## Finding a specified mean nearest-neighbour distance among crystals that contain sodium

The question is which of 16 crystals that contain sodium has a mean nearest-neighbour distance of 2.6740 Å, within 0.0400 Å. We calculate the mean nearest-neighbour distance for one candidate at a time, with PBE in VASP. Each candidate is listed below with its mean atomic mass, which is known in advance.

| candidate | mean atomic mass (u) |
|---|---|
| Na2ZrAlBO6 (R3m) | 24.6 |
| NaNiO2 (C2/m) | 28.4 |
| NaLi4Ag3Se4 (P-43m) | 57.5 |
| NaFeNiAs2 (I-4m2) | 57.5 |
| Na2MoSe4 (P-62m) | 65.4 |
| NaCoO2 (R-3m) | 28.5 |
| NaLi2Si (I4/mmm) | 16.2 |
| Na2V3MnO8 (R3) | 27.3 |
| Na2Al2SiAs (P4mm) | 33.8 |
| Na2Bi2SeS3 (Imm2) | 79.9 |
| Na6GeO (P-6m2) | 28.3 |
| NaMn2InS4 (I-42m) | 47.0 |
| Na3SbO4 (P2/c) | 31.8 |
| NaSi2N3 (Cmc2_1) | 20.2 |
| Na2SO (P31m) | 23.5 |
| NaZnF3 (cubic perovskite) | 29.1 |

Earlier results for crystals that contain sodium show that those with a higher mean atomic mass mostly have a larger mean nearest-neighbour distance. This guides the choice of the next candidate.

The first candidate is Na2SO. Its mean nearest-neighbour distance comes out as 2.0558 Å. We are below the target and go to a higher mean atomic mass: the calculation for NaFeNiAs2, with a mean atomic mass of 57.5 u, yields 2.4988 Å. From a linear estimate through the two most recent results, the target should lie at a mean atomic mass of about 70.9 u. The next candidate is Na2MoSe4, with 65.4 u, and it gives 2.6658 Å. This crystal is therefore the one we were looking for, and the search ends after three runs.